**Pressure as a control of the lattice parameter a in AlPd3Pb2Br2 (Imm2)**

For AlPd3Pb2Br2 (Imm2), we seek the pressure giving a lattice parameter a of 3.9560 Å, with a tolerance of 0.0020 Å, from rev-vdW-DF2 calculations carried out in VASP 6.6.1. Calculations are available only at 0, 1.5, 3 and 4.5 GPa.

We begin at 4.5 GPa, which gives 3.9148 Å. The value so far is too low. Since pressure usually shortens the lattice parameters, the next run used 3 GPa, which gave 3.9204 Å. The last step moved in the right direction but not far enough, so the next run is at 1.5 GPa, further on. It gives 3.9331 Å. The linear estimate from the last two runs places the target near -1.2 GPa. We run at 0 GPa, the closest available setting, and obtain 3.9546 Å. The result meets the target of 3.9560 Å within the tolerance, ending the search after four runs.